AlInO3 (R32): finding the biaxial strain in the (10-10) plane that gives the wanted minimum direct gap

I want to know at which biaxial strain in the (10-10) plane the minimum direct gap of AlInO3 (R32) reaches 2.632 eV, within 0.005 eV. I answer this with PBEsol calculations in VASP 6.6.1. The geometries come from an earlier relaxation with PBE. The available runs cover -3.6, -2.4, -1.2 and 0 % and nothing in between.

My first calculation is at 0 %. It gives 2.540 eV.
My first run used a setting at one end of the available range, and the value came out too low. That left only the settings on one side. I ran -2.4 % next, and it gave 2.630 eV.
This lies close enough to the target of 2.632 eV, and I stopped after two runs.